We seek the share of O replaced by N for which the distance to the site's neighbours of CeO2 (fluorite) equals 2.3770 Å within 0.0020 Å. The calculations are done with PET-OMat-S using UPET. Runs were possible only at the settings 0, 6.25, 12.5 and 25 %.

A first calculation at 0 % returns 2.3656 Å. Since the first setting lies at one end of the range, a result that is too low leaves only one side open. The search moves to 12.5 %. This run gives 2.4003 Å. A linear estimate from the last two points puts the target near 4.1 %. We run at 6.25 %, the closest setting available. The result is 2.3781 Å. This is close enough to the target value of 2.3770 Å. The search therefore ends.